At which strain along [001] under uniaxial stress does the volume per atom of AlGa4InN6 (Cmmm) reach 9.731 Å³, within 0.006 Å³? Calculations with HSE06 in the unnamed code answer this. The data set covers -1.6, -0.8, 0, +0.8 and +1.6 % and no other settings.

The search begins at 0 %, with a result of 9.755 Å³. So far the result is too high. We know that stretching a crystal usually gives it more volume. This points to -0.8 %, which gives 9.728 Å³. The result is within the tolerance, so no further run is needed.